The aim is to find the biaxial strain in the (001) plane at which LaTiNO2 (I2_12_12_1) has a volume per atom of 12.59 Å³, to within 0.03 Å³. Calculations use PBEsol in VASP. The available settings are 0, +1, +2 and +3 %. No other settings can be run.

A first calculation at 0 % yields 12.07 Å³. The last result is too low, and stretching a crystal usually gives it more volume. The next setting is +2 %. It yields 12.39 Å³. Drawing a straight line through the last two results gives about +3.2 %. At +3 %, the nearest setting, the result is 12.57 Å³. This lies within the tolerance. The search stops here, after three runs.